Tuning the density of TiSiO4 (Cmmm) by biaxial strain in the (010) plane

The density of TiSiO4 (Cmmm) is to be brought to 4.04 g/cm³, within 0.01 g/cm³, by choosing the biaxial strain in the (010) plane. The calculations use LAMMPS 22 Jul 2025 with rigid-ion Morse. Calculations can be done at -1.6, -0.8, 0, +0.8 and +1.6 % and at no other setting.

Starting at −1.6 %, the result is 4.23 g/cm³.

It is known that stretching a crystal usually lowers its density. With the current value too high, the search continues at −0.8 %, which yields 4.18 g/cm³.

A straight line through the last two runs reaches the target at about +1.44 %. The nearest setting available is +1.6 %, which gives 4.04 g/cm³.

This is within the tolerance, and the search ends.